## Finding a crystal with the wanted maximum zone-centre phonon frequency without LO shift among crystals that contain hafnium

Out of 8 crystals that contain hafnium, I wanted one whose maximum zone-centre phonon frequency without LO shift came to 451.28 cm⁻¹ within 6.00 cm⁻¹. I ran PET-OMat-S calculations in UPET, one candidate after another.

The volume per atom of each candidate was already known from earlier calculations:

| candidate | structure | volume per atom (Å³) |
|---|---|---|
| HfVSiC | P4/mmm | 14.360 |
| HfCrC | P3m1 | 12.983 |
| HfV2WSi4 | Pm | 14.556 |
| Zr2HfVO8 | P-4m2 | 11.039 |
| HfMo2N3 | P-3m1 | 10.677 |
| HfCrN2 | P3m1 | 12.758 |
| ZrHfTiN3 | Imm2 | 11.229 |
| ZrHf | CsCl type | 22.481 |

Among crystals that contain hafnium, earlier results showed volume per atom and maximum zone-centre phonon frequency without LO shift mostly moving in opposite directions: a larger volume per atom usually meant a lower maximum zone-centre phonon frequency without LO shift. This guided the choice. My first pick was HfCrN2, with a result of 573.54 cm⁻¹. Since the value was too high, I went for HfV2WSi4, with a larger volume per atom of 14.556 Å³. It came out at 450.05 cm⁻¹. Since that was close enough to 451.28 cm⁻¹, this crystal was the one sought.